# Searching crystals of space group R-3m for a chosen shear modulus

We look for the crystal among 12 crystals of space group R-3m whose shear modulus is 35 GPa, within 3 GPa, and calculate the shear modulus of one candidate at a time with r2SCAN in the unnamed plane-wave code.

Previous calculations fix the volume per atom of every candidate. The table below gathers these results.

```
candidate,volume per atom (Å³)
Ti3Co4Ag,12.829
BaHgO2,23.834
GaCuO2,10.887
ScInTe2,30.839
ScAuO2,13.800
Cu4GeTe5,21.412
La4Zr3HfO14,14.332
HfNbSi2,17.940
La4ZrHf3O14,14.252
Y3AlN4,13.052
InCuO2,13.671
Ti2AsC,13.396
```

Earlier results indicate that, within crystals of space group R-3m, the shear modulus is mostly lower where the volume per atom is larger. This trend guides the selection.

A calculation for Ti2AsC, the first candidate, yields 87 GPa.

Too high, so we pick a crystal with a larger volume per atom. The choice is BaHgO2, at 23.834 Å³, which gives 11 GPa.

The last two results, joined by a straight line, reach the target at a volume per atom of about 20.538 Å³. Next comes Cu4GeTe5, the closest left at 21.412 Å³, which gives 31 GPa.

The result falls short of the target. We turn to a crystal with a smaller volume per atom, HfNbSi2 with 17.940 Å³, and obtain 61 GPa.

No untried candidate has a volume per atom between 17.940 Å³ and 21.412 Å³, the range in which the results so far and the guiding rule place the wanted crystal. The search therefore ends here, after four runs. It comes closest to the target of 35 GPa with Cu4GeTe5, at 31 GPa.